We look for the strain along the line at right angles to a shortest lattice vector under uniaxial stress that brings the electron affinity of SnO2 (single layer) to 5.48 eV. A deviation of 0.01 eV is allowed. The method is rSCAN, in VASP. Relaxation of the structures was done earlier, with PBEsol. We can run the calculation at -1, 0, +1 and +2 % only.

Start at +2 %. The result is 5.51 eV. The first run sat at an end of the range. Its value was too high. So only the settings on one side are left. We try 0 % next and get 5.45 eV. A linear estimate from the last two runs gives about +1.0 %. The closest setting we can use is +1 %. The result is 5.48 eV. That is close enough. The search took three runs.

The runs are collected in the following table, in the order they were made.

```
strain (%)  electron affinity (eV)
2                             5.51
0                             5.45
1                             5.48
```